Here is how I searched 9 crystals of space group R3m that contain tungsten for an elastic constant C11 of 392.1 GPa, within 10.0 GPa. The runs used PET-OMat-S in UPET 0.3.1, one candidate at a time. Below is what earlier calculations give for the formation energy of each candidate.

| candidate | formation energy (eV/atom) |
|---|---|
| Ta3VWC5 | −0.422 |
| TaWSiC | −0.129 |
| Nb4WCN4 | −0.641 |
| ZrHfWMo3 | −0.143 |
| V2Ir9W | −0.463 |
| Nb4W3 | 0.339 |
| HfVWC2 | −0.451 |
| Zr2W2C3 | −0.489 |
| Nb3VWC5 | −0.342 |

For crystals of space group R3m that contain tungsten, earlier results show a clear trend. A higher formation energy usually means a lower elastic constant C11. So I picked candidates with that in mind.

I started with Nb3VWC5, which gave 500.6 GPa. Too high. Next was TaWSiC, with a higher formation energy of −0.129 eV/atom. The result was 271.8 GPa. From the last two results, a linear estimate suggests a formation energy of about −0.241 eV/atom. So I ran ZrHfWMo3, whose formation energy of −0.143 eV/atom is closest. That gave 279.2 GPa. The search came up empty after three runs. For a target of 392.1 GPa, the results and the search rule say the formation energy should lie between −0.342 eV/atom and −0.143 eV/atom. No untried candidate does. Nb3VWC5 was the closest, at 500.6 GPa.